## Choice of biaxial strain in the (001) plane for a target volume per atom in Ga2O3 (C2/m)

The task in this entry is to find the biaxial strain in the (001) plane at which the volume per atom of Ga2O3 (C2/m) comes to 10.226 Å³, with a tolerance of 0.020 Å³. I use PET-MAD-S 1.6 in UPET. Calculations can be done at -3, -2, -1 and 0 % and at no other settings.

Beginning with -1 %, I get 10.358 Å³. I next try -3 %, because the current value is too high and stretching a crystal usually gives it more volume. The run gives 10.087 Å³.

Drawing a straight line through the two latest results, I expect the target at roughly -2.0 %. The nearest setting I can use is -2 %. It gives 10.219 Å³. This is within the tolerance, so I stop here.